### Finding the biaxial strain in the (001) plane that gives Si5GeN8 (Pm) the wanted band gap

I looked for the biaxial strain in the (001) plane at which Si5GeN8 (Pm) has a band gap of 3.75 eV, within 0.02 eV. The runs used PBEsol in Quantum ESPRESSO. Keep in mind that the settings are limited to 0, +0.75, +1.5 and +2.25 %.

At +0.75 %, the result was 3.88 eV. The value was too high. With one point I didn't know the direction, so I tried +2.25 %. That gave 3.60 eV. From the last two runs, a linear estimate gives roughly +1.45 %. So I ran +1.5 %, the nearest setting. That gave 3.74 eV. This lies within the tolerance of the target. The search took three runs.